**Screening crystals that contain magnesium by Young's modulus**

Which of 11 crystals that contain magnesium has a Young's modulus of 47 GPa, within 6 GPa? We calculate the Young's modulus with SevenNet-l3i5 in SevenNet 0.13.0, one candidate at a time.

The table below collects the mean nearest-neighbour distance of the candidates, taken from earlier calculations.

| candidate | structure | mean nearest-neighbour distance (Å) |
|---|---|---|
| MgCdPb2Sb4 | I-4 | 2.8913 |
| MgZnCd2Te4 | P3m1 | 2.7892 |
| MgZnGe2O6 | R3 | 1.9236 |
| MgZn2CdS4 | Amm2 | 2.3963 |
| RbKMg2F6 | Fm-3m | 2.2157 |
| MgCuO2 | P-6m2 | 2.0415 |
| Sr2CaMgC4O12 | Pm | 1.5211 |
| Mg2ZnCdSe4 | C2/m | 2.7390 |
| MgZn2Al2Si3N8 | Pm | 1.8205 |
| MgZnO2 | Pmn2_1 | 1.9934 |
| Mg3GaInO6 | R3m | 1.9939 |

In earlier results for crystals that contain magnesium, the mean nearest-neighbour distance and the Young's modulus mostly move in opposite directions, so a larger mean nearest-neighbour distance points to a lower Young's modulus. This guides the choice.

A first calculation for MgZnO2 gives 113 GPa. Since the result is above the target, we look for a larger mean nearest-neighbour distance. MgZn2CdS4, at 2.3963 Å, gives 44 GPa. The search ends here, as this crystal matches what we were looking for.